Searching crystals of space group I-4m2 for a wanted band gap

The task: among 10 crystals of space group I-4m2, find a crystal with a band gap of 0.92 eV, within 0.20 eV. The unnamed code with r2SCAN+D3(BJ) calculates one candidate after another. Earlier calculations give the formation energy of each candidate, as the following table lists.

| candidate | formation energy (eV/atom) |
|---|---|
| YSc2InN4 | -1.59 |
| Zn3TeS2 | -0.81 |
| Hf2SiGeO8 | -3.16 |
| ZnCd2Se2S | -0.79 |
| Cd5S4O | -0.89 |
| Hg3TeS2 | -0.21 |
| MgHg4S5 | -0.55 |
| Zr2SiGeO8 | -3.13 |
| Cd3TeS2 | -0.71 |
| Th2SiGeO8 | -3.35 |

To choose among the candidates, the search uses what earlier results show for crystals of space group I-4m2, namely that a higher formation energy mostly comes with a smaller band gap. Starting with ZnCd2Se2S, we find a band gap of 1.37 eV. A higher formation energy should bring the value down, so we try MgHg4S5 (-0.55 eV/atom) and find 0.41 eV. Joining the last two results by a straight line, we expect the target at a formation energy of about -0.68 eV/atom. Cd3TeS2, at -0.71 eV/atom, lies nearest and gives 1.03 eV. So the search ends here, with the crystal it looks for.